# Identifying a crystal with a specified formation energy among crystals of space group Pmm2 that contain silicon

The task is to identify, among 9 crystals of space group Pmm2 that contain silicon, one with a formation energy of −0.191 eV/atom within 0.030 eV/atom. Calculations with PBEsol in GPAW are carried out for one candidate at a time.

The table below records the mean nearest-neighbour distance of the candidates, taken from earlier calculations.

\begin{tabular}{lr}
\hline
candidate & mean nearest-neighbour distance (Å) \\
\hline
LaPt2SiGe & 2.6216 \\
Ti5W3Si6Ge2 & 2.5974 \\
HfSi3Ge3C & 2.1829 \\
Zr2HfTaSi4 & 2.6678 \\
Ti2Nb2Si3Ge & 2.5588 \\
ZrW3Si4 & 2.5474 \\
HfSiC2 & 1.8299 \\
ZrTi3Si2Ge2 & 2.6243 \\
HfTiSiGe & 2.6675 \\
\hline
\end{tabular}

Among crystals of space group Pmm2 that contain silicon, earlier results indicate that a larger mean nearest-neighbour distance mostly goes with a lower formation energy. The selection of candidates is guided accordingly. The first candidate is ZrTi3Si2Ge2, whose formation energy comes out as −0.564 eV/atom. The last result is too low, so a crystal with a smaller mean nearest-neighbour distance was taken next: ZrW3Si4, with a mean nearest-neighbour distance of 2.5474 Å. It gave −0.191 eV/atom. This crystal is therefore the one sought, and the search is concluded after two runs.